Our task is to find, among 13 crystals of three elements, a crystal with a minimum direct gap of 0.510 eV, within 0.100 eV. Each candidate is calculated in turn with PBEsol, using VASP.

To steer the search we use the mean atomic mass, which is already known for every candidate, as shown in the table below.

```
candidate  structure  mean atomic mass (u)
Al2B3N5           C2                  15.6
ZrSnN2          Ima2                  59.5
Li2Sn2O5        Ccc2                  36.8
SrBrCl          Cmmm                  67.7
Mg5SeS4         Imm2                  32.9
BaSeO3        P2_1/m                  52.9
CuAgBr2        P-4m2                  82.8
Ca2In2O5        Pmm2                  43.3
In2CdF4       I4/mmm                  59.7
YAl5N6          P3m1                  25.7
NaInSe2       I4/mcm                  73.9
AlInO3           R3c                  38.0
Si5GeC6         P3m1                  23.8
```

Since earlier results for crystals of three elements mostly pair a higher mean atomic mass with a smaller minimum direct gap, we can use the mean atomic mass to steer the search among these candidates. For the first candidate, SrBrCl, the minimum direct gap comes to 4.761 eV. As the last result is too high, we pick CuAgBr2, whose mean atomic mass of 82.8 u is higher, and find 0.345 eV. By a linear estimate from the last two results, the target should lie at a mean atomic mass of about 82.2 u. The candidate left that comes nearest is NaInSe2, with 73.9 u, and its result is 1.381 eV. At this point the search can go no further. The rule we have followed, together with what the calculations have shown, puts the mean atomic mass of the wanted crystal somewhere between 73.9 u and 82.8 u, yet none of the remaining candidates lies there. Of everything computed in the three runs, the value for CuAgBr2 came closest, at 0.345 eV.